**Which of the crystals of space group C2/m has the density we want**

Which of 11 crystals of space group C2/m has a density of 8.37 g/cm³, to within 0.20 g/cm³? To find out, the density is calculated for one candidate at a time with MACE-MPA-0 in MACE. The candidates and their known values of mean atomic mass are these:

| candidate | mean atomic mass (u) |
|---|---|
| Cr2AuRuO4 | 58.3 |
| Hg2Pb3Se5 | 141.8 |
| Mn2Co4NiPdO8 | 39.9 |
| Cd2SeSO8 | 38.7 |
| KLaHf2O6 | 63.1 |
| GaIn2Cu3O6 | 48.8 |
| HgPb4Te5 | 166.7 |
| Cd2Ni3Sn2 | 91.2 |
| HfNbN2 | 74.9 |
| Al2FeRuO6 | 30.7 |
| Ca2As2O7 | 31.1 |

Previous results for crystals of space group C2/m suggest a useful rule: where the mean atomic mass is higher, the density is mostly higher too. The search makes use of this.

We start with Cd2SeSO8, which gives 4.39 g/cm³. The last result is too low. Going to a higher mean atomic mass means Hg2Pb3Se5, with 141.8 u, and its result is 8.39 g/cm³. This is the crystal being sought, so the search ends here.